## Finding the strain along [001] under uniaxial stress that gives ZrAl (P4/mmm) a chosen uniaxial stress

The aim is a uniaxial stress of 0.9 GPa for ZrAl (P4/mmm), within 0.2 GPa, and the setting to vary is the strain along [001] under uniaxial stress. Each run is an LDA calculation in VASP. For this question I work with the settings -1.6, -0.8, +0.8 and +1.6 % only, because those are the ones at which a run can be done.

Starting at +1.6 %, I find 1.7 GPa. The current result is too high. I use the fact that more stretching needs more tensile stress, so −0.8 % is the natural next step. It gives −1.0 GPa. Drawing a straight line through the last two results, I expect the target near +0.89 %. I take the closest available setting, +0.8 %, and get 0.9 GPa. So the target is met at +0.8 %, with 0.9 GPa, after three runs.